I looked for a crystal among 13 films that contain arsenic whose ionisation energy is 4.749 eV, allowing 0.030 eV either way, using PBE in GPAW 26.7.0 on one candidate at a time. The band gap of each candidate is known from earlier calculations:

```
candidate          crystal structure    film  band gap (eV)
Al3As2P(11-20)                  P3m1   8.0 Å           1.23
GaAs(110)                zinc blende  14.2 Å           0.77
In2SbAs(100)                  Pmn2_1   6.8 Å           0.45
Ga2BAs3(11-20)                  P3m1   7.7 Å           0.78
GaIn2SbAs2(100)                 Imm2   8.8 Å           0.87
AlInSbAs(11-20)                  R3m   8.7 Å           0.92
In3Sb2As(100)                   Imm2   6.9 Å           0.39
Ga3AlAs4(11-20)                 P3m1   4.1 Å           1.88
Al2BiAs(11-20)                  P3m1   8.6 Å           1.03
AlAs(110)                zinc blende  12.2 Å           1.03
AlGa3SbAs3(11-20)               P3m1   8.3 Å           1.16
GaIn2Sb2As(11-20)               P3m1   4.5 Å           1.16
BaCd2As2(10-11)                P-3m1   3.5 Å           0.88
```

I rely on a trend seen in earlier results for films that contain arsenic: those with a larger band gap mostly have a higher ionisation energy.

My first calculation is for Ga3AlAs4(11-20). The result is 5.570 eV. That is too high, so I take a crystal with a smaller band gap: AlGa3SbAs3(11-20), with 1.16 eV. It gives 5.068 eV. The last two results define a straight line that reaches the target at a band gap of about 0.70 eV. Of the candidates not yet calculated, GaAs(110) (0.77 eV) is closest, and its result is 4.915 eV. Too high, so I move to a smaller band gap and pick In2SbAs(100) (0.45 eV). The result is 4.766 eV. The result is close enough to 4.749 eV, which makes this the crystal I was after.